# Finding the wanted minimum direct gap among crystals that contain selenium

The question is which of 12 crystals that contain selenium has a minimum direct gap of 1.761 eV, within 0.060 eV. I calculate the minimum direct gap with PBEsol in the unnamed plane-wave code, one candidate at a time. Earlier calculations give the formation energy for each candidate, listed below.

```
candidate           formation energy (eV/atom)
Mg2Zn2TeSe3 (R3m)                       −0.793
Be3CdSeS3 (R3m)                         −0.805
MgZn3Te2Se2 (P3m1)                      −0.589
MgZn3SeS3 (R3m)                         −0.916
MgPb2Se2S (Cmc2_1)                      −0.753
Cd5Se2S3 (R3m)                          −0.606
AlGaCdSe4 (I-4)                         −0.683
ZrZnCu2Se4 (I-42m)                      −0.586
MgZn4Se4S (R3m)                         −0.789
ZnSiPbSe4 (I-4)                         −0.390
MgZnSe2 (P-4m2)                         −0.930
Li2MgSiSe3S (Cm)                        −1.006
```

For crystals that contain selenium, earlier results show the minimum direct gap mostly falling as the formation energy rises. I use this to pick the next candidate.

I start with MgZn3Te2Se2, which gives 0.405 eV. The result falls short, so a crystal with a lower formation energy comes next. For MgZnSe2 (−0.930 eV/atom) I get 1.757 eV. It falls within the tolerance, so this crystal is the one, found after two runs.